**A crystal with a wanted Debye temperature among crystals that contain silicon**

Suppose a Debye temperature of 325 K is required, within 20 K. Which of 13 crystals that contain silicon provides it? We calculate candidates one at a time, using SevenNet with SevenNet-0. Earlier calculations give the following values of volume per atom for the candidates.

```
candidate	volume per atom (Å³)
ScInSi2O7 (C2)	12.145
Zr2Cr2SiC3 (P3m1)	12.079
CoPd3Si8 (Pm-3m)	15.550
ZrSiO4 (I4_1/amd)	11.325
Ni6Pt2Si7Ge (Pm)	13.173
NbSiC2 (P3m1)	12.316
Cu4SiGeO8 (I-4m2)	11.294
Co3IrSi3Ge (R3)	12.015
SiGe2SnO8 (Cmmm)	9.983
NbVSi4 (C2/m)	13.913
SiC (P3m1)	10.496
Zr2TaWSi4 (Pm)	16.207
ZrSiGeSnO8 (Pmmm)	11.005
```

Since earlier results for crystals that contain silicon show that a larger volume per atom mostly comes with a lower Debye temperature, the volume per atom serves as a guide.

Starting with SiGe2SnO8, the calculation gives a Debye temperature of 683 K.

To bring the value down, Ni6Pt2Si7Ge is calculated (volume per atom 13.173 Å³, larger): 307 K.

With this crystal the search ends after two runs.